For Sn6SeS5 (Amm2), the lattice parameter c is to reach 11.28 Å, within 0.01 Å. The pressure needed for this is found with PET-OMAD-S calculations in UPET. The calculations cover only the settings 0, 0.5, 1 and 2 GPa.

At 0 GPa, the first run gives 11.36 Å. The next run uses 1 GPa and gives 11.22 Å. This choice follows from the last result, which was too high, and from the fact that pressure usually shortens the lattice parameters. A straight line through the last two points crosses the target at about 0.57 GPa. The run at 0.5 GPa, the nearest setting, gives 11.28 Å. That is within the tolerance, so no further run is needed.